At which pressure does the volume per atom of YAlO3 (R32) come to 11.14 Å³, within 0.02 Å³? This is determined here with PBEsol calculations carried out in the unnamed plane-wave code. It should be kept in mind that the runs are restricted to the settings 0, 2, 4, 6 and 8 GPa.

The first calculation, at 8 GPa, gives 10.85 Å³.

So far the value is too low. Since pressure lowers the volume per atom, the next setting should lie on the side that corrects this, and 6 GPa was chosen. It gave 10.96 Å³.

The last two runs define a straight line that crosses the target at about 2.7 GPa. Of the available settings, 2 GPa is closest, and it yields 11.19 Å³.

Since the results at 2 GPa and 6 GPa bracket the target, a setting between them, 4 GPa, is tried next and gives 11.07 Å³.

No available setting meets the target. The neighbouring settings 2 GPa and 4 GPa give results on either side of 11.14 Å³, but both lie outside the tolerance. Of the two, 2 GPa comes closer, with 11.19 Å³, and a linear interpolation between them places the target at about 2.8 GPa.